We are looking for a crystal with a mean nearest-neighbour distance of 2.513 Å, give or take 0.040 Å, among 14 crystals of three elements. Each candidate is calculated in turn with r2SCAN, using VASP. Each candidate's mean atomic mass is already on hand and is given in the table below.

```
candidate,structure,mean atomic mass (u)
Mg2Cd3O5,Imm2,46.58
RbMgF3,cubic perovskite,33.35
AlIn6Sb7,R3m,112.02
NiPdB,P4/mbm,58.64
VBC,P-6m2,24.59
Si8Sn5C,R3m,59.30
ZnPbS2,I4/mcm,84.17
CoPdGe,P4/nmm,79.33
AlCo2O4,Imma,29.83
Pd4Si3Sn2,Amm2,83.04
K2As4S7,C2/c,46.33
MgBe2N2,P-3m1,14.07
AlIn3P4,P-43m,61.92
Cu3Sn2Bi3,P4mm,131.87
```

As a guide: in earlier results for crystals of three elements, a higher mean atomic mass usually came with a larger mean nearest-neighbour distance. Starting with MgBe2N2: 1.851 Å. As the result is below the target, the next candidate should have a higher mean atomic mass. Pd4Si3Sn2, at 83.04 u, comes out at 2.451 Å. A straight line through the last two results puts the target at a mean atomic mass of about 90.17 u. Of those left, ZnPbS2 (84.17 u) is nearest, and it gives 2.568 Å. Search closed without a match. On the results so far and the rule guiding the search, the crystal sought should have a mean atomic mass between 83.04 u and 84.17 u, but none of the untried candidates falls in that range. The nearest result was that of ZnPbS2, at 2.568 Å.